The band gap of PbTiO3 (P4mm) as a function of pressure

Using PBE0 in VASP 6.6.1, we looked for the pressure at which the band gap of PbTiO3 (P4mm) comes to 3.51 eV, allowing a deviation of 0.02 eV. Each structure was first relaxed with r2SCAN, and these calculations started from the result. Calculations are available only at 0, 4, 8 and 16 GPa, so the answer is limited to these settings.

The search began at 0 GPa, where the value is 3.70 eV. With the first run at an extreme setting giving too high a value, there was only one way to go, and 8 GPa was run next, giving 3.43 eV.

From a straight line through the two latest points, the target should lie at about 5.6 GPa. The closest setting, 4 GPa, gives 3.51 eV. The result falls within the tolerance, so no further runs are needed. In total the search took three runs.

The table below lists all runs described above, in the order in which they were made.

\begin{tabular}{lr}
\hline
pressure (GPa) & band gap (eV) \\
\hline
0 & 3.70 \\
8 & 3.43 \\
4 & 3.51 \\
\hline
\end{tabular}